**Which share of N replaced by C gives YSc4N5 (C2/m) the wanted lattice parameter b**

The task for YSc4N5 (C2/m) is to find the share of N replaced by C that brings its lattice parameter b to 3.257 Å, within 0.001 Å, using PBE calculations in the unnamed plane-wave code. Available settings for the runs: 0, 4, 6.67 and 10 %, and no others.

A first run is made at 0 % and gives 3.250 Å. With the starting run at the edge of the range and its value too low, all remaining candidates lie on one side. Result for 6.67 %: 3.258 Å. This meets the tolerance. Search finished.